Problem: at which biaxial strain in the (0001) plane does the mean nearest-neighbour distance of Ni4Si3Ge (R3) reach 2.366 Å, to within 0.001 Å? We answer this with PBEsol calculations in VASP. Keep in mind that calculations are available only at -1, -0.5, 0, +0.5 and +1 %, so the answer has to be one of these settings.

A first run at 0 % gives 2.361 Å.

So far the result is too low. Recall that stretching a crystal usually moves its atoms apart. Following that, we try +1 % next and obtain 2.366 Å. That is within the tolerance, which ends the search after two runs.